Which of 13 crystals of space group P-3m1 that contain sulfur has an elastic constant C33 of 64.96 GPa, within 6.00 GPa? We calculate the elastic constant C33 with PET-OMat-S in UPET, one candidate at a time.

Each candidate's mean nearest-neighbour distance has been calculated before. The values are listed below.

| candidate | mean nearest-neighbour distance (Å) |
|---|---|
| Sn2PbSe2S | 2.9957 |
| Nb2InAsS4 | 2.5374 |
| Nb2BiAsS4 | 2.5486 |
| MgPb2Se2S | 2.8960 |
| CrAuS2 | 2.5239 |
| MgPb2S3 | 2.8283 |
| Cs2BaHfS4 | 2.9859 |
| Nb2AlAsS4 | 2.4577 |
| Nb2GaAsS4 | 2.5162 |
| Pb6SeS5 | 3.0131 |
| Sm2TeS2 | 2.8760 |
| MnZnS2 | 2.5765 |
| Cd3SeS2 | 2.7805 |

Earlier results for crystals of space group P-3m1 that contain sulfur show that a larger mean nearest-neighbour distance mostly goes with a lower elastic constant C33. This guides the choice.

For Nb2AlAsS4, the first candidate, the elastic constant C33 is 235.53 GPa. Above the target. Next candidate: Pb6SeS5, with a larger mean nearest-neighbour distance of 3.0131 Å. Result: 68.96 GPa. So the search ends with this crystal, close enough to 64.96 GPa.